The task is to find the strain along [100] under uniaxial stress that brings the volume per atom of Fe5CoNi2B8 (Pm) to 7.662 Å³, within 0.004 Å³. Each run uses PBEsol in VASP. Runs are possible at -2, -1, 0, +1 and +2 % only.

The first run, at 0 %, gives 7.684 Å³.

The current value is too high. It is known that stretching a crystal usually gives it more volume. This points the search to -1 %, and the run there gives 7.662 Å³. This lies within the tolerance, so the search stops here.